Among 12 crystals of three elements, a crystal with a band gap of 5.450 eV, within 0.200 eV, is sought. Each band gap comes from an HSE03 calculation in VASP, done one candidate after another. All calculations start from structures relaxed with PBEsol. Known values of mean atomic mass for all candidates are as follows.

| candidate | structure | mean atomic mass (u) |
|---|---|---|
| Sc3SnB | Pm-3m | 52.88 |
| HfNiSi | half-Heusler | 88.42 |
| TiSiO4 | F-43m | 23.32 |
| MgSc2S4 | spinel | 34.64 |
| LaLuO3 | Pnma | 72.38 |
| AlIn3P4 | P-4m2 | 61.92 |
| Y2SeO2 | P-3m1 | 57.76 |
| KMgF3 | cubic perovskite | 24.08 |
| Si3Ge3N8 | P-6 | 29.59 |
| LiCrTe2 | P-3m1 | 78.53 |
| MnCdSe2 | P3m1 | 81.32 |
| TiPdGe | half-Heusler | 75.64 |

Guiding the choice here is a trend from earlier results for crystals of three elements, in which a higher mean atomic mass mostly comes with a smaller band gap. Starting with Sc3SnB, the band gap comes out as 0.000 eV. TiSiO4 follows, as its mean atomic mass of 23.32 u is lower and the last result was too low. The result is 5.512 eV. This meets the target: TiSiO4 gives 5.512 eV, after two runs.